### Band gap as the selection criterion among crystals that contain magnesium

Among 8 crystals that contain magnesium, one with a band gap of 2.693 eV, within 0.100 eV, was sought. Candidates were calculated one after another with PBE in CP2K. Earlier calculations had already given the volume per atom for every candidate. These values are shown in the table.

```
candidate           volume per atom (Å³)
Sr2MgMoO6 (I4/m)                  12.860
Mg2ZrHfO6 (P4/mmm)                13.655
MgPt (R-3m)                       16.626
MgTiO3 (R-3)                      10.648
MgSiAs2 (R-3m)                    19.537
Mg2ZnO3 (P-3m1)                   10.033
LiMg (WC type)                    21.607
MgHgPbSe3 (P-6)                   27.880
```

Earlier results for crystals that contain magnesium showed that those with a larger volume per atom mostly had a smaller band gap. This trend guided the choice of candidates.

The search began with MgSiAs2, which gave 0.000 eV. The result lay below the target. The next candidate, Mg2ZnO3, had a smaller volume per atom (10.033 Å³) and gave 2.635 eV. This crystal met the target, so the search stopped here.